To find the biaxial strain in the (0001) plane at which MnFeCo3Ni3 (R-3m) has a density of 9.016 g/cm³ (within 0.020 g/cm³), I ran a series of PBEsol calculations with GPAW 26.7.0. The calculations can only be done at -1.5, -0.75, 0, +0.75 and +1.5 %, not at values in between.

A first calculation at −1.5 % comes out at 9.235 g/cm³. Because stretching a crystal usually lowers its density, a result that is too high points toward 0 %. Running that setting gives 9.021 g/cm³. This is close enough to the target of 9.016 g/cm³, and the search ends after two runs.